Matching a set maximum atomic spin moment within crystals of three elements

Using r2SCAN-L in VASP 6.6.1, the maximum atomic spin moment is calculated candidate by candidate until one of the 11 crystals of three elements comes within 0.040 μB of 6.746 μB. These calculations start from structures that had already been relaxed with PBEsol.

Each candidate's density of states near the Fermi level comes from earlier calculations and is shown in the following table.

| candidate | structure | DOS within 0.2 eV of the Fermi level (states/eV per atom) |
|---|---|---|
| FeCo2Pt | P4/mmm | 0.8 |
| MnNiSn | P6_3/mmc | 0.6 |
| MnGaNi | P6_3/mmc | 0.6 |
| FeCo2Ni | P4/mmm | 0.8 |
| FeCo2Pd | P4/mmm | 0.8 |
| BaMn2Si2 | I4/mmm | 0.5 |
| MnNiGe | P6_3/mmc | 0.6 |
| Gd2CuO4 | I4/mmm | 0.1 |
| MnGaNi2 | I4/mmm | 0.4 |
| Mn2Al3Co | P4/mmm | 0.4 |
| Ga2Fe4Co | R-3m | 0.7 |

Guided by earlier results for crystals of three elements, the search assumes that a higher density of states near the Fermi level mostly means a smaller maximum atomic spin moment.

Starting with BaMn2Si2, the calculation gives 2.923 μB. With the result too low, Gd2CuO4 follows, having a lower density of states near the Fermi level of 0.1 states/eV per atom. It gives 6.730 μB. That makes it the crystal sought, and the search stops after two runs.